We seek, among 11 crystals that contain hafnium, one whose band gap is 0.796 eV within 0.030 eV, calculating the band gap of one candidate at a time with revPBE in GPAW. All structures were first relaxed with PBE+D3(BJ).

The mean atomic mass of each candidate is already known:

| candidate | structure | mean atomic mass (u) |
|---|---|---|
| HfPtSe2S2 | P2/m | 99.3 |
| HfReSeS3 | P3m1 | 90.0 |
| HfSeS | Cm | 96.5 |
| HfSnSe3S | P3m1 | 94.4 |
| HfSeS | P3m1 | 96.5 |
| HfSn2Se3S3 | P3m1 | 83.2 |
| HfSe2 | CdI2 type | 112.1 |
| HfTeS | P3m1 | 112.7 |
| ZrHf3S8 | P-3m1 | 73.6 |
| Hf2TeSeS2 | P3m1 | 104.6 |
| Hf3SeS5 | P31m | 86.1 |

In earlier results for crystals that contain hafnium, the band gap is mostly smaller where the mean atomic mass is higher. This is used to select among the candidates.

Starting with HfReSeS3, the band gap comes out as 0.000 eV.

Since the last result is too low, the next candidate has a lower mean atomic mass: ZrHf3S8, at 73.6 u, giving 0.817 eV.

The target is 0.796 eV, and this crystal meets it. Total: two runs.